**Looking through crystals of space group R-3m for a target maximum zone-centre phonon frequency without LO shift**

To find, among 11 crystals of space group R-3m, the one with a maximum zone-centre phonon frequency without LO shift of 219 cm⁻¹, within 20 cm⁻¹, I calculated the candidates one by one using PET-MAD-S 1.6+D3(BJ) in UPET. Below is a table of the candidates with their mean atomic mass, known in advance.

```
candidate	mean atomic mass (u)
Al4C3	20.57
RbLaF4	50.06
BaHgCl2F2	74.47
CdPtBr6	98.36
NaPF4	21.66
K4CdAs2	59.81
Sb2TeSe2	105.81
Li5Br2Cl3	30.09
Sc3Al4InN8	29.35
ZnGeN2	41.51
LiAsBr4	66.91
```

The choice was guided by earlier results for crystals of space group R-3m, where those with a higher mean atomic mass mostly have a lower maximum zone-centre phonon frequency without LO shift. I started with Al4C3, whose maximum zone-centre phonon frequency without LO shift came out at 884 cm⁻¹. Being too high, the result pointed to a crystal with a higher mean atomic mass. That was Sb2TeSe2, at 105.81 u, with a result of 206 cm⁻¹. That makes this crystal the one being looked for, and the search stops here.